## Finding the biaxial strain in the (100) plane that gives LiNiP2O7 (C2) the band gap we want

For LiNiP2O7 (C2), we look for the biaxial strain in the (100) plane that brings the band gap to 1.349 eV, within 0.020 eV. Each run uses HSEsol in the unnamed plane-wave code. Before these calculations, we relax the crystal structures with a different method, r2SCAN. The runs are limited to -1.6, -0.8, 0, +0.8 and +1.6 %, and nothing in between.

At 0 %, our first calculation gives 1.468 eV.

That lands above the target. To see which way to go, we run a second time at −1.6 % and get 1.670 eV.

We take a linear estimate through the last two runs: about +0.94 %. The nearest available setting, +0.8 %, gives 1.356 eV.

That is within the tolerance, so we stop here after three runs.